For NbC (rock salt), which pressure brings the density to 7.977 g/cm³, give or take 0.009 g/cm³? We find out by running PBEsol in VASP 6.6.1. Keep in mind that the runs are limited to 0, 2.5, 5 and 7.5 GPa.

A first run at 0 GPa comes out at 7.918 g/cm³.

The current value is too low. From physics, pressure raises the density, so the search moves on to 5 GPa. The result is 8.039 g/cm³.

From a linear estimate, the target should lie near 2.4 GPa. The closest setting available is 2.5 GPa, giving 7.979 g/cm³.

That meets the target, so we stop after three runs.